For WMoN2 (Pmma), we search for the biaxial strain in the (010) plane that brings the mean nearest-neighbour distance to 2.1963 Å, within 0.0020 Å. Each run uses PET-OMat-S in UPET. The available runs use -1.2, 0, +1.2 and +2.4 %, and nothing lies in between.

Starting at 0 %, we find 2.1824 Å.
The current result is too low. Since stretching a crystal usually moves its atoms apart, the next run moves to +1.2 %, which gives 2.1970 Å.
That is close enough to the target of 2.1963 Å, and the search ends here.